**Density of states near the Fermi level of Ti2W (I4/mmm) as a function of biaxial strain in the (001) plane**

The objective is a density of states near the Fermi level of 1.73 states/eV per atom for Ti2W (I4/mmm), to within 0.01 states/eV per atom, by adjusting the biaxial strain in the (001) plane. Each run is a PBEsol calculation in VASP 6.6.1. Calculations are available only at the following settings: -1.5, -0.75, 0, +0.75 and +1.5 %.

At 0 %, the initial run gives 1.70 states/eV per atom. The value is too low, and one run alone does not indicate the direction of change. A second run at -1.5 % gives 1.65 states/eV per atom.

The linear estimate based on the last two runs is approximately +0.90 %. The closest setting that can be used is +0.75 %, and it yields 1.73 states/eV per atom. This meets the tolerance, and the search is complete after three runs.